### The elastic constant C44 of crystals of the CsCl type: a search for a given value

To find a crystal among 11 crystals of the CsCl type with an elastic constant C44 of 87.68 GPa, within 4.00 GPa, the candidates were calculated one by one with PET-MAD-S 1.6, using UPET 0.3.1.

Before the search, the mean nearest-neighbour distance of every candidate was available from earlier work, and these values were tabulated as follows.

| candidate | mean nearest-neighbour distance (Å) |
|---|---|
| TaMo | 2.79 |
| YIn | 3.25 |
| ZnNi | 2.46 |
| ZrNi | 2.77 |
| LiAg | 2.73 |
| ZrRh | 2.86 |
| AlIr | 2.60 |
| InI | 3.66 |
| HfOs | 2.81 |
| LuHg | 3.13 |
| LaIn | 3.41 |

Among crystals of the CsCl type, earlier results had shown that a larger mean nearest-neighbour distance was mostly accompanied by a lower elastic constant C44. I used this to choose the next candidate.

The calculation for YIn, the first candidate, gave 40.95 GPa.

As the result lay below the target, ZrRh was taken next for its smaller mean nearest-neighbour distance of 2.86 Å, and it gave 27.43 GPa.

The calculation for ZrRh did not follow the rule of thumb and led away from the target, so the mean nearest-neighbour distance was not the only factor. Further candidates were then tried. To bring the value up, the search moved to a smaller mean nearest-neighbour distance: ZnNi, with 2.46 Å, gave 117.80 GPa.

A straight line through the last two results placed the target at a mean nearest-neighbour distance of about 2.59 Å. Of the remaining candidates, AlIr came nearest, with 2.60 Å, and gave 133.69 GPa.

For AlIr the result went the wrong way, which showed that the mean nearest-neighbour distance alone did not determine the outcome. The search was nevertheless continued. To bring the value down, the search moved to a larger mean nearest-neighbour distance: HfOs, with 2.81 Å, gave 87.35 GPa.

This crystal therefore matched the target of 87.68 GPa, and the search was complete after five runs.